The question is which of 10 crystals of space group P4/mmm that contain tantalum has a volume per atom of 17.6 Å³, within 0.3 Å³. To answer it, the volume per atom is calculated with SCAN in VASP, one candidate after the other.

Already available for all candidates is the mean atomic mass, shown in the table.

```
candidate	mean atomic mass (u)
TiTa	114.4
TaVC2	64.0
TaWC2	97.2
Hf3TaN4	96.6
ScTa	113.0
TiTaRu2	107.7
TaNbC2	74.5
TiTaCo6	72.8
TaRuC2	76.5
TaNbCN	75.0
```

Earlier results for crystals of space group P4/mmm that contain tantalum show that those with a higher mean atomic mass mostly have a larger volume per atom. This guides the choice of candidates.

For TaRuC2, the first candidate, the calculated volume per atom is 10.5 Å³. To bring the value up, the search moves to a higher mean atomic mass. With 114.4 u, TiTa is chosen, and it gives 17.4 Å³. This crystal meets the target within the tolerance, which ends the search after two runs.